For BaTiO3 (P4mm), the biaxial strain in the (001) plane is sought at which the minimum direct gap equals 2.293 eV to within 0.020 eV. The minimum direct gap is calculated with PBEsol using FLEUR MaX-R8.1. No settings other than -2, -1, 0, +1 and +2 % could be computed in this series.

The series began at 0 %, with a result of 2.180 eV. The value falls short of the target, and one run alone does not indicate the direction. A second run at +1 % gave 2.075 eV. A straight line through the last two runs reaches the target at about −1.1 %. The nearest available setting, −1 %, gave 2.299 eV. This result falls within the accepted tolerance around the target of 2.293 eV. No further setting was tested.